### Which of the crystals that contain manganese has the wanted density

One candidate at a time, PBEsol runs in Quantum ESPRESSO look for a crystal among 13 crystals that contain manganese with a density of 5.39 g/cm³, within 0.30 g/cm³.

Below, the mean atomic mass of each candidate, known in advance.

```
candidate      structure  mean atomic mass (u)
Mn2B              I4/mcm                  40.2
NbMnSi             P-62m                  58.6
La4MnFeCo2Si4      I-42m                  74.7
MnAu4               I4/m                 168.6
SrMnO3          P6_3/mmc                  38.1
MnFeNiPt            Pmmm                  91.1
CsMnCl3              R3m                  58.8
Mn4Cu4As3P          Amm2                  60.8
MnFeNiPt            Cmmm                  91.1
MnFe2Si          Heusler                  48.7
MnPtBi          P4_2/mmc                 153.0
MnFeNi              P3m1                  56.5
MnFe3NiPt             Pm                  79.4
```

Earlier results for crystals that contain manganese show that a higher mean atomic mass mostly goes with a higher density, which guides the choice.

First candidate: Mn2B, with a density of 7.86 g/cm³. This is too high. The next candidate should have a lower mean atomic mass. SrMnO3, at 38.1 u, gives 5.21 g/cm³. That matches the target of 5.39 g/cm³, so this is the crystal sought, found after two runs.